Selection of films with (110) faces by ionisation energy

Starting from 9 films with (110) faces, candidates were calculated one by one with HSE06+D3(BJ) in VASP to find one with an ionisation energy of 2.694 eV, within 0.050 eV. The crystal structures had been relaxed with r2SCAN before these calculations.

Before the search, the band gap of each candidate was already known from earlier calculations:

```
candidate     crystal structure    film  band gap (eV)
CdSnAs2(110)              I-42d   4.3 Å            1.7
MgO(110)            zinc blende  21.2 Å            4.5
CdGeAs2(110)              I-42d   4.2 Å            1.5
InAs(110)           zinc blende   6.4 Å            1.1
LiGe2N3(110)             Cmc2_1   9.6 Å            3.8
BeSnAs2(110)              I-42d  15.8 Å            1.0
Ca2AuN(110)                Cmcm  10.3 Å            0.3
CdO(110)            zinc blende   5.4 Å            1.9
RbKIBr(110)              P4/mmm   6.9 Å            5.1
```

For films with (110) faces, earlier results indicated that the ionisation energy is mostly higher where the band gap is larger. This was used to pick candidates.

The search started from BeSnAs2(110), which gave 5.277 eV.

This was too high, so a crystal with a smaller band gap came next: Ca2AuN(110), with a band gap of 0.3 eV. It gave 2.670 eV.

This was the crystal that had been looked for, and the search ended after two runs.